## Control of minimum direct gap in Ga3InSe4 (Cm) by strain along [100] under uniaxial stress

The aim is to find the strain along [100] under uniaxial stress at which Ga3InSe4 (Cm) has a minimum direct gap of 0.64 eV, within 0.01 eV. The minimum direct gap is calculated with PBE+D3(BJ) in GPAW 26.7.0. The available settings are limited to 0, +0.75, +1.5 and +2.25 %.

We start at 0 %, which gives 0.58 eV. Settings on only one side remain after the first run, at an extreme setting, returned a value that is too low. Running +0.75 % next gives 0.64 eV. With this result inside the tolerance, the search is complete after two runs.